## Setting the product of resistivity and mean free path of Rh (fcc) through the pressure

We want to know at which pressure the product of resistivity and mean free path of Rh (fcc) comes to 3.149 ×10⁻¹⁶ Ω m², give or take 0.004 ×10⁻¹⁶ Ω m². The calculations were done with LDA in VASP. I should say that runs are possible at 0, 5, 10 and 15 GPa and at nothing in between.

I started at 0 GPa, which gave 3.177 ×10⁻¹⁶ Ω m². Next comes 5 GPa, with a result of 3.149 ×10⁻¹⁶ Ω m². The reason for this choice is that the first run, at an end of the available settings, gave a value that was too high, which leaves only one side open. This result is close enough to 3.149 ×10⁻¹⁶ Ω m², so no further runs are needed. The search took two runs in total.